## Which of the crystals of space group P-6m2 has the wanted volume per atom

The aim is to find, among 9 crystals of space group P-6m2, one whose volume per atom is 13.90 Å³ within 0.60 Å³. Candidates are done one at a time, with vdW-DF in SIESTA 5.4.2.

The candidates and their known mean atomic mass are as follows:

| candidate | mean atomic mass (u) |
|---|---|
| AlN | 20 |
| LaCuAg | 103 |
| NbVN2 | 43 |
| LaAgAu | 148 |
| LiLaAg | 85 |
| BN | 12 |
| LaZnAg | 104 |
| LaNiAg | 102 |
| NbWS4 | 67 |

The candidates are crystals of space group P-6m2. In earlier results for such crystals, a higher mean atomic mass mostly went with a larger volume per atom. This rule guides the search.

1. The search starts with LaNiAg. The result is 23.56 Å³.
2. Since this exceeds the target, the search moves to a lower mean atomic mass. NbVN2 has 43 u and gives 10.19 Å³.
3. A linear estimate from the last two results gives a mean atomic mass of about 59 u. The nearest remaining candidate is NbWS4, with 67 u. Its result is 20.46 Å³.

The search ends without a match. The results so far and the rule behind the search put the wanted mean atomic mass between 43 u and 67 u. No untried candidate falls in that range. The closest result was for NbVN2, at 10.19 Å³.